Matching a chosen formation energy within crystals that contain cobalt

This search goes through 11 crystals that contain cobalt one at a time, calculating the formation energy with PBE in VASP 6.6.1, until one reaches -1.499 eV/atom within 0.020 eV/atom. The mean nearest-neighbour distance of each candidate is known from earlier calculations:

| candidate | mean nearest-neighbour distance (Å) |
|---|---|
| Co4SiGe3 (R3) | 2.35 |
| Co6AgIr (P-3m1) | 2.48 |
| CrCoO3 (R3c) | 1.93 |
| ZrHfCo4Ge4 (Cmmm) | 2.44 |
| Fe3CoB4 (Imm2) | 1.96 |
| CoSb2 (P2_1/c) | 2.54 |
| Zn3Co (P4_2/mnm) | 2.35 |
| Co2NiSn2S2 (C2/m) | 2.33 |
| Co3Ni2Pd (P3m1) | 2.48 |
| Ti2AlCo (P4/mmm) | 2.63 |
| TaCo2Ag (P4/mmm) | 2.63 |

Among crystals that contain cobalt, a larger mean nearest-neighbour distance has mostly gone with a higher formation energy in earlier results. The search uses this as a guide.

The calculation for Co4SiGe3, the first candidate, gives -0.287 eV/atom. That is too high, so a crystal with a smaller mean nearest-neighbour distance is next: CrCoO3, whose mean nearest-neighbour distance is 1.93 Å. It gives -1.504 eV/atom. This is the crystal we were looking for, so the search stops here.